Matching a band gap specification within crystals of space group P-1 that contain nitrogen

To find which of 12 crystals of space group P-1 that contain nitrogen reaches a band gap of 0.8 eV (within 0.1 eV), candidates were run one by one with PBE in VASP. The table below lists the mean nearest-neighbour distance of each candidate, taken from earlier calculations.

\begin{tabular}{lr}
\hline
candidate & mean nearest-neighbour distance (Å) \\
\hline
ScAl2Ga2N5 & 2.0579 \\
Sc8AlGaN10 & 2.1976 \\
Sc8AlInN10 & 2.2024 \\
Sc2Al3GaN6 & 2.0716 \\
Rb3Ag2AuC6N6 & 1.6270 \\
YScIn2N4 & 2.3040 \\
YAl10InN12 & 2.0051 \\
Sc8GaInN10 & 2.2241 \\
Sc2AlGaN4 & 2.1221 \\
HfNF & 2.0693 \\
ScInN2 & 2.2727 \\
Sc8Al2GaInN12 & 2.1870 \\
\hline
\end{tabular}

As earlier results for crystals of space group P-1 that contain nitrogen show, a larger mean nearest-neighbour distance usually means a smaller band gap. Candidates are chosen with this in mind. First up is Sc8AlGaN10, at 0.4 eV. That is too low, so a crystal with a smaller mean nearest-neighbour distance is next: Sc8Al2GaInN12, with a mean nearest-neighbour distance of 2.1870 Å. It gives 0.8 eV. Since this crystal fits, the search stops after two runs.